## Screening crystals of space group P4/mmm that contain oxygen for band gap

Among 10 crystals of space group P4/mmm that contain oxygen, one with a band gap of 3.78 eV within 0.10 eV is sought. Candidates are calculated one after another using r2SCAN in the unnamed code. Earlier calculations give the formation energy of each candidate, as listed in the following table.

| candidate | formation energy (eV/atom) |
|---|---|
| Sr2HfPbO6 | -2.7169 |
| Gd4BiSbO4 | -2.8737 |
| Sr2TiPbO6 | -2.6013 |
| Ti2SnPb3O9 | -2.1908 |
| BaSrZr2O6 | -3.5734 |
| Sr2ZrPbO6 | -2.6890 |
| NaTa3Zn2O10 | -2.2934 |
| TaPb2BiO6 | -1.6245 |
| KLaZr2O6 | -3.4830 |
| CdCuPb2O4 | -0.8626 |

Earlier calculations on crystals of space group P4/mmm that contain oxygen indicate that formation energy and band gap mostly move in opposite directions: a higher formation energy usually accompanies a smaller band gap. The candidates are chosen accordingly.

The first candidate is Gd4BiSbO4, with a band gap of 0.00 eV.

This is too low, so a crystal with a lower formation energy is taken next: BaSrZr2O6, whose formation energy is -3.5734 eV/atom. It gives 3.81 eV.

This crystal thus meets the target of 3.78 eV within the tolerance and ends the search after two runs.